The question addressed here is at which pressure the minimum direct gap of Cs2PbO3 (Cmc2_1) comes to 1.823 eV, allowing a deviation of 0.010 eV. Calculations with TPSS, run in VASP, are used to answer it. Because runs are possible only at 0, 1, 2 and 4 GPa, any setting outside this list lies beyond what the data set can address.

The search begins at 2 GPa, where the result is 1.712 eV. The value is below the target. Since one run alone does not tell in which direction to go, a second one follows at 0 GPa, giving 1.601 eV.

A linear estimate from the last two runs places the target near 4.0 GPa, so the next run is made at the nearest available setting, 4 GPa. It yields 1.820 eV. The result falls within the tolerance around the target 1.823 eV, which ended the search after three runs.